Which of 13 crystals that contain bromine has a band gap of 2.819 eV, within 0.100 eV? The band gap is calculated with PBE+D3(BJ) in VASP 6.6.1, one candidate at a time. Previous calculations provide the following formation energy for the candidates.

```
candidate	structure	formation energy (eV/atom)
AlCuI3Br	Cm	-0.73
ScAgBr4	R-3m	-1.14
As2PBr	P3m1	-0.04
CdBr2	P-3m1	-1.07
SbSBr	Pnma	-0.62
CdHgBr4	C2/m	-0.85
CdBiBrO2	P2_1/m	-1.23
Mg2BrCl3	P-1	-1.93
Hf2Ti2Br3N4Cl	Pm	-1.70
Ni2PBr2Cl	Pmm2	-0.36
HgIBr	P-4m2	-0.59
TaGaAs2Br2	Pm	-0.39
Bi4BrCl3O4	I4mm	-1.37
```

The search is guided by earlier results for crystals that contain bromine, in which a higher formation energy mostly came with a smaller band gap.

The first candidate is SbSBr. Its band gap comes out as 1.623 eV. This is too low, so the next candidate has a lower formation energy: CdBr2, with -1.07 eV/atom. It gives 2.779 eV. This crystal is the one sought, and the search stops after two runs.